### Setting the volume per atom of SiGe (zinc blende) through the choice of share of Si replaced by Ta

At which share of Si replaced by Ta does the volume per atom of SiGe (zinc blende) come to 24.04 Å³, within 0.20 Å³? This is determined with r2SCAN in VASP. Calculations are available only at 0, 25, 50, 75 and 100 %.

The first run, at 25 %, gives 22.61 Å³. Too low, but with one run the direction is unknown. A second run at 0 % gives 21.30 Å³. A linear estimate from the last two runs puts the target at about 52 %. The nearest setting available is 50 %, which gives 23.32 Å³. A straight line through the last two runs reaches the target at about 68 %. The nearest available setting, 75 %, gives 24.13 Å³. With 24.13 Å³ at 75 %, the target of 24.04 Å³ is reached after four runs.

For reference, the complete sequence of runs is tabulated below.

| share replaced (%) | volume per atom (Å³) |
|---|---|
| 25 | 22.61 |
| 0 | 21.30 |
| 50 | 23.32 |
| 75 | 24.13 |